Matching a wanted mean nearest-neighbour distance within crystals of space group P6_3mc

This section looks for a mean nearest-neighbour distance of 2.5831 Å, within 0.0100 Å, among 9 crystals of space group P6_3mc. We compute the mean nearest-neighbour distance of each candidate separately, with LDA in SIESTA. Each candidate is listed below with its known mean atomic mass.

| candidate | mean atomic mass (u) |
|---|---|
| MgZnSe2 | 61.9 |
| HgTe | 164.1 |
| SnTeSe | 108.4 |
| SiSn | 73.4 |
| ZnTe | 96.5 |
| CdTe | 120.0 |
| MgHgS2 | 72.3 |
| GaInSe2 | 85.6 |
| HgPbSeS | 129.7 |

Earlier work on crystals of space group P6_3mc shows a trend. A higher mean atomic mass mostly comes with a larger mean nearest-neighbour distance. The next candidate is chosen with this in mind.

1. The search begins with HgTe, which gives a mean nearest-neighbour distance of 2.7929 Å.
2. This lies above the target. We therefore try CdTe, whose mean atomic mass is lower, at 120.0 u. Its result is 2.7824 Å.
3. Since the result is too high, SiSn comes next. Its mean atomic mass of 73.4 u is lower. The calculation gives 2.5808 Å.

The crystal matches the target within the tolerance. The search ends.